**Biaxial strain in the (001) plane and the density of Li2CN2 (I4/mmm)**

Calculations with PBEsol in Quantum ESPRESSO are used to determine the biaxial strain in the (001) plane at which Li2CN2 (I4/mmm) has a density of 1.57 g/cm³, within 0.01 g/cm³. Calculations are available only at -3, -1.5, 0, +1.5 and +3 %, so the question can be answered only for these settings.

For the first run, at 0 %, the value obtained is 1.54 g/cm³. Given that stretching a crystal usually lowers its density, and that the present value is too low, the setting -3 % follows. Its result is 1.61 g/cm³. A linear estimate based on the last two results gives about -1.3 %. At -1.5 %, the nearest available setting, the value is 1.57 g/cm³. That value is acceptable, and the search is complete.